### The pressure at which SnO2 (rutile) reaches a target volume per atom

The task: find the pressure at which SnO2 (rutile) has a volume per atom of 11.808 Å³, to within 0.040 Å³. We compute with SevenNet-l3i5+D3(BJ) in SevenNet. The set of possible settings consists of 0, 4, 8 and 12 GPa and nothing in between.

We begin with 0 GPa. The result is 12.404 Å³. The current result is too high. We use the fact that pressure lowers the volume per atom and choose 8 GPa as the next setting. This run gives 11.909 Å³. The last step went the right way but not far enough, so we go on to 12 GPa. It gives 11.702 Å³. The target 11.808 Å³ lies between the results for 8 GPa and 12 GPa, which are neighbouring settings, but neither result falls within the tolerance. The closest is 8 GPa, with 11.909 Å³. A straight line between the two results reaches the target at about 10.0 GPa.